Sought is the biaxial strain in the (001) plane at which CoNi4Si10 (I4/m) has a strain normal to the plane of −1.473 % (within 0.300 %). Calculations with MACE-MPA-0 in MACE are used for this. The runs are restricted to -2, -1, +1 and +2 %.

First, −1 % is tried. This gives 1.308 %. Because a crystal that is stretched in a plane usually gets thinner across it, a value that is too high indicates on which side the next setting should lie. The setting +1 % was taken and yielded −1.265 %. Since the tolerance is satisfied, the search stops at this point, after two runs.